We want to find the biaxial strain in the (0001) plane at which TaN (P-62m) attains a mean nearest-neighbour distance of 2.094 Å, to within 0.004 Å. This is done with a series of calculations using PBEsol in VASP 6.6.1. A run is possible at each of -3, -1.5, 0, +1.5 and +3 %, and these are the only settings we can use.

The search opens with a run at 0 %, and the result is 2.078 Å. The result up to this point is too low. It is known that stretching a crystal usually moves its atoms apart, so the setting has to be shifted accordingly, and with +3 % the calculation gives 2.115 Å.

If the last two results are joined by a straight line, the target falls at about +1.3 %. The closest setting on offer is +1.5 %, which gives 2.096 Å. Since this is within the tolerance, no further runs are needed, and the search ends after three runs.